### Determination of the biaxial strain in the (100) plane at which HfPtS4 (P2/m) attains a prescribed volume per atom

The aim is to find the biaxial strain in the (100) plane that brings the volume per atom of HfPtS4 (P2/m) to 19.503 Å³, within 0.030 Å³. This is done by a sequence of calculations with PBE+D3(BJ) in VASP 6.6.1. The settings open to calculation are restricted to -1, 0, +1 and +2 %.

A value of 19.740 Å³ results from the first run, at 0 %.

The value obtained so far is too high. Since stretching a crystal usually gives it more volume, the next run is made at -1 %, which gives 19.512 Å³.

The deviation from the target of 19.503 Å³ is within the tolerance, so the search stops here, after two runs in all.